Target: a band gap of 1.07 eV, within 0.10 eV, among 8 crystals that contain lead. Each candidate is calculated separately with HSE06@PBE in GPAW. The calculations used structures previously relaxed with r2SCAN+rVV10.

For all candidates the mean atomic mass is available in advance, as listed below.

| candidate | structure | mean atomic mass (u) |
|---|---|---|
| HgPbS2 | P3m1 | 117.98 |
| CdPbO2 | P4mm | 87.90 |
| CdPbTe2 | Cm | 143.70 |
| GeSnPb2F8 | P4mm | 63.14 |
| MgPbSe2 | Cm | 97.36 |
| PbPTe3 | R-3 | 124.19 |
| PbICl | Pnma | 123.18 |
| Pb3TeO6 | Cmcm | 84.52 |

The selection uses a trend seen in earlier results for crystals that contain lead: a higher mean atomic mass mostly comes with a smaller band gap. The search begins with HgPbS2, for which the calculated band gap is 1.44 eV. Too high. Moving to a higher mean atomic mass, PbPTe3 (124.19 u) is calculated next and gives 1.35 eV. Linear estimate from the last two points: target at a mean atomic mass of about 143.51 u. Closest remaining candidate: CdPbTe2, at 143.70 u. Result: 1.04 eV. This is within the tolerance of the target, so this crystal is the one sought.